Target: a minimum direct gap of 1.30 eV (within 0.01 eV) for SnO2 (rutile). The strain along [001] under uniaxial stress is varied and each setting is calculated with LDA in CP2K 2026.2. The answer is limited to the computed settings, which are -3, -2, -1 and 0 %.

First run: 0 %, giving 1.08 eV. A value below the target at the end of the range leaves only one direction open. The run with −1 % comes next and gives 1.15 eV.

By linear estimate from the last two runs, the target lies near −3.1 %. The run at −3 %, the closest setting available, gives 1.30 eV. With this run the target of 1.30 eV is reached within the tolerance, after three runs in all.